At which share of Al replaced by Ge does the lattice parameter a of Al4Cu (I4/mmm) come to 2.829 Å, within 0.001 Å? This is determined here with PET-OMat-S calculations carried out in UPET 0.3.1. The calculations are possible at the settings 0, 5, 12.5 and 25 % and at no others.

At 25 %, the first run gives a value of 2.874 Å.

With the first run at an extreme setting and its value too high, all remaining choices lay on one side. Of these, 12.5 % was taken next. Its result was 2.829 Å.

With this result the target of 2.829 Å is met within the tolerance, and the search ends.